Ta4WN5 (P-6m2): adjusting the strain along [0001] under uniaxial stress to match a given uniaxial stress

In this exercise we ask at which strain along [0001] under uniaxial stress the uniaxial stress of Ta4WN5 (P-6m2) reaches -15.274 GPa, within 1.000 GPa. We answer it with PBEsol calculations in VASP 6.6.1. Keep in mind that results can be obtained for -2, -1, +1 and +2 % only, so those are the settings we can check.

As a starting point we take -1 %, which gives -7.330 GPa.

So far the result is too high. Here it helps that more stretching needs more tensile stress. Following that, we move to -2 %, which gives -15.112 GPa.

This is within the tolerance. The answer is -2 %, with -15.112 GPa, found after two runs.